# Finding the biaxial strain in the (001) plane that gives ThNi2Ge2 (I4/mmm) a chosen maximum zone-centre phonon frequency without LO shift

In this part I wanted to find out at which biaxial strain in the (001) plane the maximum zone-centre phonon frequency without LO shift of ThNi2Ge2 (I4/mmm) reaches 262.6 cm⁻¹, within 0.7 cm⁻¹. To answer this I ran calculations with PBEsol in the unnamed code. My calculations are limited to the settings -0.75, 0, +0.75 and +1.5 %.

I started at +0.75 % and got 253.8 cm⁻¹. The first result was too low. To see which direction would bring it up, I also calculated at +1.5 % and got 249.0 cm⁻¹. Using the last two runs for a linear estimate, I expected the target at roughly -0.62 %. At -0.75 %, the closest setting I had, the result was 262.3 cm⁻¹. That is close enough to the target of 262.6 cm⁻¹, and the search ended after three runs.